## Solution: picking one of the films with (100) faces with a set electron affinity

Problem: which of 10 films with (100) faces has an electron affinity of 3.67 eV, within 0.09 eV? The electron affinity is calculated with PBEsol in GPAW 26.7.0, one candidate at a time. From earlier calculations, the candidates have the band gaps shown in the table.

```
candidate	crystal structure	film	band gap (eV)
HfO2(100)	–	12 Å, O at the surface	4.0
K2S3(100)	Cmc2_1	14.3 Å	1.3
In2O3(100)	Pbcn	8.0 Å	1.2
HfSnS4(100)	P2_1	12.4 Å	0.6
ZrTiO4(100)	I-4m2	7.8 Å	3.0
BaCaZr2O6(100)	Imm2	5.8 Å	3.5
MgTa2O6(100)	P4_2/mnm	9.5 Å	3.3
AlGaInBiSb4(100)	I-4	6.4 Å	0.7
Si2Ge3Sn(100)	I-4m2	6.1 Å, H-capped	1.0
SiO2(100)	P4_12_12	7.5 Å	5.5
```

For films with (100) faces, earlier results suggest that a larger band gap mostly comes with a smaller electron affinity. The candidates are picked with this in mind.

Starting with MgTa2O6(100), the result is 4.77 eV.

To bring the value down, SiO2(100) is taken next, since its band gap is larger (5.5 eV). The result is 2.47 eV.

Next comes HfO2(100), whose band gap of 4.0 eV is nearest to 4.4 eV, where a straight line through the last two results reaches the target. It gives 3.71 eV.

Match found. The search is complete after three runs.